**The formation energy across crystals that contain molybdenum and the crystal closest to a target**

Target: a formation energy of −0.446 eV/atom, with a tolerance of 0.040 eV/atom, from a pool of 11 crystals that contain molybdenum. We calculate candidates one by one with r2SCAN in the unnamed plane-wave code. Listed below is the known mean atomic mass for each of the candidates.

| candidate | mean atomic mass (u) |
|---|---|
| WMo (P4/nmm) | 139.9 |
| W3Mo4 (R-3m) | 133.6 |
| WMoGe (P3m1) | 117.5 |
| Nb2Fe3Mo (R-3m) | 74.9 |
| Ta3MoC4 (Pmmm) | 85.9 |
| TiNbMo2 (F-43m) | 83.2 |
| TaNbMo2 (P2/m) | 116.4 |
| Ti2WMoO8 (Cm) | 42.0 |
| TiTa8NbMo2 (P-1) | 148.4 |
| NbMoSi4 (C2/m) | 50.2 |
| HfMoSi (Ima2) | 100.8 |

The choice follows a trend seen for crystals that contain molybdenum. Earlier results show that a higher mean atomic mass mostly comes with a higher formation energy. The first calculation, for WMoGe, gives a formation energy of 0.403 eV/atom. Too high. We move to a lower mean atomic mass and take TiNbMo2, with 83.2 u, which gives −0.058 eV/atom. A linear estimate through the last two points suggests a mean atomic mass near 54.3 u. NbMoSi4, with 50.2 u, is the nearest candidate left, and it gives −0.441 eV/atom. That is close enough to −0.446 eV/atom. This crystal is the answer, and the search took three runs.